Which of 9 crystals of space group P3m1 that contain sulfur has an effective electron mass of 0.16 mₑ, within 0.01 mₑ? We calculate the effective electron mass for one candidate at a time, with PBEsol in VASP 6.6.1. For each candidate, earlier calculations provide the minimum direct gap. We list these values below.

| candidate | minimum direct gap (eV) |
|---|---|
| Mg3Se2S | 2.56 |
| Mg3Te2S | 1.60 |
| Al2CS | 2.22 |
| Zn2HgSeS2 | 0.53 |
| Be2Cd4Se3S3 | 0.94 |
| Mg6Te2SeS3 | 1.36 |
| Mg3Cd5SeS7 | 1.11 |
| MgCdSnS3 | 1.09 |
| Mg6Te2Se3S | 1.50 |

Earlier data on crystals of space group P3m1 that contain sulfur show a trend. Those with a larger minimum direct gap mostly also have a larger effective electron mass. We let this trend guide the search.

Zn2HgSeS2 goes first. It gives 0.07 mₑ. Too low. Mg3Cd5SeS7 has a larger minimum direct gap, 1.11 eV. Its result is 0.16 mₑ. This is within the tolerance of the target, and the search stops after two runs.